## Selection among sheets that contain tellurium by electron affinity

The aim is to identify, among 13 sheets that contain tellurium, a crystal whose electron affinity is 3.8 eV within 0.1 eV. Candidates are calculated sequentially with r2SCAN+rVV10, using VASP 6.6.1. Geometries were taken from a prior relaxation with PBE+D3(BJ).

Values of band gap for the candidates, as obtained in earlier calculations, are collected below.

\begin{tabular}{lrr}
\hline
candidate & form & band gap (eV) \\
\hline
MnBi2Te4 & parallel, Te over Te & 0.8 \\
In2TeSe & 2 layers & 1.2 \\
CrGeTe3 & single layer & 0.5 \\
Hf2TeSe3 & single layer & 0.2 \\
Sb2TeSe2 & 2 layers & 0.6 \\
Bi3SbTe6 & single layer & 1.2 \\
Bi2TeSe2 & single layer & 1.5 \\
BiSb3Te5Se & 2 layers & 0.5 \\
MnBi2Te2Se2 & 2 layers & 1.1 \\
GaTe & single layer & 1.8 \\
GaInTe2 & single layer & 1.8 \\
As2Te3 & 3 layers & 0.6 \\
Bi2SbAsTe5Se & single layer & 0.7 \\
\hline
\end{tabular}

Among sheets that contain tellurium, a larger band gap has in earlier results mostly gone with a smaller electron affinity, and the choice is made accordingly. The search begins with CrGeTe3, which gives 4.5 eV. The result is too high. The next candidate therefore has a larger band gap: GaTe, at 1.8 eV, which gives 3.8 eV. This meets the target within the tolerance, and the crystal sought is thus identified.